The goal is a change in volume per atom of 1.550 %, within 0.200 %. There are 10 point defects in crystals that contain arsenic to choose from, and each is calculated with PBEsol in VASP only when needed. For each candidate, the distance to the site's neighbours was obtained in earlier calculations. The values are collected here.

| candidate | crystal structure | defect | mean distance to neighbours (Å) |
|---|---|---|---|
| Sc2ZrAs2Se2 | Pmmm | 25% Sn, +4.5% biaxial strain in the (010) plane | 2.90 |
| GaIn3SbAs3 | Pmm2 | 8.33% Te, +1% biaxial strain in the (001) plane | 2.83 |
| K2NaGaAs2 | C2/c | Pb-doped, cell of 24 atoms | 2.81 |
| Al3BAs4 | Amm2 | Ge-doped, cell of 32 atoms | 2.58 |
| InAs | zinc blende | 25% Pb | 2.78 |
| In3SbAs2 | P3m1 | Ge-doped, cell of 24 atoms | 2.61 |
| Al3GaIn3As7 | R3m | S-doped, cell of 42 atoms | 2.51 |
| Ga4SbAsP2 | R3m | Te-doped, cell of 32 atoms | 2.68 |
| Al2Ga2As3P | Pm | 8.33% Si | 2.40 |
| Na5Cd2As3 | I4/mmm | 10% Ba | 3.36 |

The choice is guided by earlier results for point defects in crystals that contain arsenic, where a larger change in volume per atom is mostly found together with a larger distance to the site's neighbours.

As a first candidate, Na5Cd2As3 with 10% Ba gives 6.866 %. That is too high, so the next candidate should have a smaller distance to the site's neighbours: GaIn3SbAs3 with 8.33% Te, with 2.83 Å. It gives 1.421 %. That is close enough to 1.550 %: GaIn3SbAs3 with 8.33% Te gives 1.421 %, and two runs were needed.